**Locating the biaxial strain in the (110) plane at which Ba2ZrTiO6 (P4/mmm) attains a target in-plane stress**

Calculations with SevenNet-0+D3(BJ) (SevenNet) are used to find the biaxial strain in the (110) plane that brings the in-plane stress of Ba2ZrTiO6 (P4/mmm) to -5.884 GPa, within 1.000 GPa. Calculations are available only at the following settings: -3, -1.5, +1.5 and +3 %.

The search starts at +1.5 %, giving 4.618 GPa. The current value is too high. Since more stretching needs more tensile stress, the next run uses -3 % and gives -11.570 GPa. From a straight line through the last two runs, the target lies at about -1.4 %. The run at -1.5 %, the closest available setting, gives -5.354 GPa. The setting -1.5 % yields -5.354 GPa, which satisfies the target of -5.884 GPa. Three runs were needed.